Calculations with PBE in VASP determine the biaxial strain in the (001) plane at which LiAl (Fd-3m) has a c-axis product of resistivity and mean free path of 34.83 ×10⁻¹⁶ Ω m², to within 3.00 ×10⁻¹⁶ Ω m². The available settings are limited to -2, -1, +1 and +2 %.

At +2 % the result is 55.61 ×10⁻¹⁶ Ω m². Run one sat at the edge of the available settings and came out too high. With one side left to search, -1 % is next. Result: 28.57 ×10⁻¹⁶ Ω m². The target lies between the results at -1 % and +2 %. Next run at +1 %, between the two: 41.72 ×10⁻¹⁶ Ω m². Result: no suitable setting. The target, 34.83 ×10⁻¹⁶ Ω m², is bracketed by -1 % and +1 %, which are adjacent among the available settings. Neither is within tolerance. The nearest value, 28.57 ×10⁻¹⁶ Ω m², comes from -1 %. Interpolating linearly gives about 0.0 %.

The following table lists each of the runs above in the order in which they were carried out.

| strain (%) | c-axis product of resistivity and mean free path (×10⁻¹⁶ Ω m²) |
|---|---|
| 2 | 55.61 |
| -1 | 28.57 |
| 1 | 41.72 |